## Matching a desired volume per atom across crystals that contain antimony

To find a crystal among 11 crystals that contain antimony with a volume per atom of 31.2 Å³ (within 0.5 Å³), candidates were calculated one after another at the PET-MAD-S 1.6+D3(BJ) level using UPET 0.3.1. Each candidate's mean atomic mass, known in advance, is listed below.

```
candidate    structure  mean atomic mass (u)
CsK2Sb         Heusler                    83
Bi2Sb2Se3S3         Pm                    99
Al4SbAs3         P-43m                    57
SbAsSeSI2           Pm                    94
Sb2SeSI2        Pmc2_1                   101
BiSbTe2Se           Pm                   133
YSbI6               R3                   122
AlIn3Sb2P2        Cmm2                    85
In4Sb3As         P-43m                   112
BiSbTe3            R3m                   143
Sb4Se3S3          C2/m                    82
```

Earlier results for crystals that contain antimony show that those with a higher mean atomic mass mostly have a larger volume per atom. This guides the choice among the candidates.

We began with Al4SbAs3, whose volume per atom comes out as 24.1 Å³. Since the result falls short of the target, we moved to a higher mean atomic mass and calculated SbAsSeSI2 (94 u), obtaining 29.7 Å³. On a linear estimate, the target should be met at a mean atomic mass near 104 u. Sb2SeSI2, with a mean atomic mass of 101 u, is the nearest of the remaining crystals and gives 31.0 Å³. Since this lies within the tolerance, this crystal is the one that was looked for, and three runs were needed in all.